## Tuning the change in volume per atom of SrGeO3 (R32) by pressure

Calculations (PBE, the unnamed code) are used to find at which pressure the change in volume per atom of SrGeO3 (R32) equals −4.04 %, to within 0.40 %. No settings other than 5, 10, 15 and 20 GPa can be run.

Run 1, at 10 GPa: −6.87 %. Result too low. A second setting, 5 GPa, is tested to fix the direction. It gives −3.76 %. This is within the tolerance, and the search ends.